Among 12 crystals that contain hafnium, one with a mean nearest-neighbour distance of 2.5816 Å is sought, within 0.0300 Å. The mean nearest-neighbour distance comes from PBE runs in VASP, one candidate after the other. Candidates with their known mean atomic mass:

| candidate | mean atomic mass (u) |
|---|---|
| SrHfTiSnO6 (F-43m) | 53 |
| HfPtSn (half-Heusler) | 164 |
| HfVW2Si4 (Pmm2) | 89 |
| HfPbO3 (Pnma) | 87 |
| Zr3Hf4C3N4 (I4mm) | 77 |
| HfTi2SnO8 (P3m1) | 43 |
| Ca2ZrHfO6 (P4/mmm) | 45 |
| HfTiV2O8 (Immm) | 38 |
| Hf2AlAsTe2 (P-4m2) | 119 |
| YHfFe2Co2 (Imm2) | 83 |
| Hf2Al (I4/mcm) | 128 |
| HfTiSi2Ge2 (P2) | 71 |

Earlier results for crystals that contain hafnium suggest that a higher mean atomic mass usually comes with a larger mean nearest-neighbour distance. The search uses this.

First: HfPtSn. Result: 2.7614 Å. The last result is too high. A lower mean atomic mass points to Hf2Al (128 u), which gives 2.8141 Å. Contrary to the guide, Hf2Al moves the result away from the target. Other factors besides the mean atomic mass matter here. The search continues. Since the value is too high, HfVW2Si4 is tried next for its lower mean atomic mass of 89 u. It gives 2.5651 Å. A match. Search finished after three runs.